For SiO2 (rutile), the static permittivity should reach 11.92, within 0.20. The strain along [110] under uniaxial stress needed is found with PBEsol in the unnamed code. Calculations are available only at -1.2, 0, +1.2 and +2.4 %.

The first run, at +2.4 %, gives 12.31. At the first setting, which lies at one end of those available, the value is too high. It follows that the next candidate is 0 %. This run gives 10.94. A straight line through the last two runs reaches the target at about +1.7 %. The nearest available setting, +1.2 %, gives 11.45. No setting meets the target of 11.92. It lies between the results for +1.2 % and +2.4 %, and the closer of these is +2.4 % with 12.31. Linear interpolation places the target near +1.9 %.